## Searching crystals that contain hafnium for a chosen band gap

Among 10 crystals that contain hafnium, we look for a band gap of 3.297 eV, within 0.100 eV. Calculations with revPBE in SIESTA handle one candidate at a time.

For each candidate, the mean nearest-neighbour distance comes from earlier calculations. They are listed below.

| candidate | structure | mean nearest-neighbour distance (Å) |
|---|---|---|
| Sr2HfSnO6 | Fm-3m | 2.25 |
| HfSiSnO6 | P2 | 1.79 |
| HfCdSi2O7 | C2 | 1.74 |
| Zr4HfN5 | I4/m | 2.28 |
| Zr2HfTiNb2N6 | Amm2 | 2.21 |
| Sr2HfMoN4 | C2/m | 2.30 |
| HfTiO4 | P-4m2 | 1.99 |
| HfMoN2F2 | P-4m2 | 2.19 |
| Zr3HfO8 | R-3m | 2.22 |
| HfSnO4 | P-4m2 | 2.07 |

For crystals that contain hafnium, the mean nearest-neighbour distance and the band gap tend to move in opposite directions. Earlier results show that a larger mean nearest-neighbour distance mostly means a smaller band gap. The search follows that hint.

First up is Zr2HfTiNb2N6, with a result of 0.000 eV. The result falls short. We turn to a crystal with a smaller mean nearest-neighbour distance: HfSiSnO6, at 1.79 Å. Its result is 3.213 eV. That result is close enough to the target of 3.297 eV. The search ends with this crystal.